We look for a minimum direct gap of 1.186 eV, within 0.100 eV, among 9 crystals that contain zinc. Each candidate gets its own HSE06 calculation in the unnamed code. The crystal structures were relaxed beforehand with PBEsol.

Each candidate's mean atomic mass is already available. The table shows it:

```
candidate           mean atomic mass (u)
ZnHgTeSe (R3m)                    118.14
Zn5Cd2Te6S (R3m)                   96.38
Zn2As2O7 (C2/m)                    35.69
Mg6ZnO7 (R-3m)                     23.09
Mg2Zn3CdO6 (R3)                    37.76
BaSrZn2S2O2 (Amm2)                 56.48
ZnCd3SeS3 (R3m)                    72.22
ZnCd3HgSe5 (Cm)                    99.81
NaScZn4P4 (P2/m)                   45.34
```

Among crystals that contain zinc, those with a higher mean atomic mass mostly have a smaller minimum direct gap. We use this trend to choose the next candidate.

1. The search begins with ZnCd3SeS3. The result is 2.171 eV.
2. Since the result is too high, the next choice is Zn5Cd2Te6S, with a higher mean atomic mass of 96.38 u. The calculation gives 1.134 eV.

Its result lies within the tolerance of the target value, 1.186 eV. This crystal is the one sought.